Which pressure brings the lattice parameter c of MgCdCu2O4 (P4mm) to 6.23 Å, give or take 0.04 Å? The answer comes from rev-vdW-DF2 calculations in VASP 6.6.1. No values are stored for settings other than 0, 2.5, 5 and 7.5 GPa.

A first calculation at 7.5 GPa yields 6.08 Å. It is known that pressure usually shortens the lattice parameters. With the current value too low, the next setting is 2.5 GPa, and it gives 6.48 Å. A straight line through the last two runs reaches the target at about 5.6 GPa. The nearest available setting is 5 GPa, which gives 6.24 Å. With the target of 6.23 Å met within the tolerance, the search ends.